**A target shear modulus among crystals of two elements**

Which of 8 crystals of two elements has a shear modulus of 21.7 GPa, within 1.0 GPa? We calculate the shear modulus for one candidate at a time, using bond-order in LAMMPS 22 Jul 2025. We start from values found in earlier calculations. The following table gives the volume per atom for each candidate.

```
candidate,structure,volume per atom (Å³)
CdTe,zinc blende,34.089
GaAs,zinc blende,22.714
GaAs,wurtzite,22.714
ZnTe,wurtzite,27.410
CdSe,zinc blende,27.596
ZnTe,zinc blende,27.389
CdTe,P3_121,30.474
CdTe,wurtzite,34.087
```

A trend from earlier results guides the choice. Among crystals of two elements, those whose volume per atom is larger mostly have a shear modulus that is lower.

We begin with CdTe (P3_121). Its shear modulus comes out as 13.3 GPa.

We are below the target, so the next crystal should have a smaller volume per atom. ZnTe (zinc blende) fits, with 27.389 Å³, and gives 21.0 GPa.

We are now within the tolerance, so this is the crystal the search was meant to find.